I ask which of 17 crystals that contain germanium has a maximum zone-centre phonon frequency without LO shift of 268.50 cm⁻¹, within 40.00 cm⁻¹, and calculate the maximum zone-centre phonon frequency without LO shift for one candidate at a time with SevenNet-0 in SevenNet. Each candidate's mean atomic mass is given below. These values are known before the search starts.

| candidate | mean atomic mass (u) |
|---|---|
| Pd2Pt2Si3Ge (Pm) | 94.99 |
| HfNb2GeO8 (Cm) | 47.08 |
| Ni2PdPtGe4 (Pm) | 88.68 |
| SiGe8Sn (Cm) | 72.78 |
| SiGeSnS6 (P2) | 45.75 |
| HfSiGe2O8 (P3) | 39.99 |
| Si9Ge (R3m) | 32.54 |
| W3Si4Ge2 (Fmm2) | 89.90 |
| GePbB2O6 (R-3) | 39.74 |
| SiGe5P8 (Pm) | 45.64 |
| Zn4SiGeO8 (P3m1) | 35.02 |
| Nb2GeC (P6_3/mmc) | 67.61 |
| Ti2MoGe2 (P4/mbm) | 67.39 |
| ZrHfGe2O8 (C2/m) | 45.25 |
| Ge6SeS5 (C2/m) | 56.25 |
| Ge7Pb (P3m1) | 89.45 |
| Ti3Co3SiGe2 (P-6) | 54.86 |

For crystals that contain germanium, earlier results show that a lower maximum zone-centre phonon frequency without LO shift mostly comes with a higher mean atomic mass. This guides my choice among the candidates. I start with Ge7Pb and obtain 207.42 cm⁻¹. That is too low, so I turn to a crystal with a lower mean atomic mass: SiGe8Sn, whose mean atomic mass is 72.78 u. It gives 314.08 cm⁻¹. To bring the value down I take Ni2PdPtGe4, whose mean atomic mass of 88.68 u is higher. It yields 242.12 cm⁻¹. So this is the crystal the search was meant to find.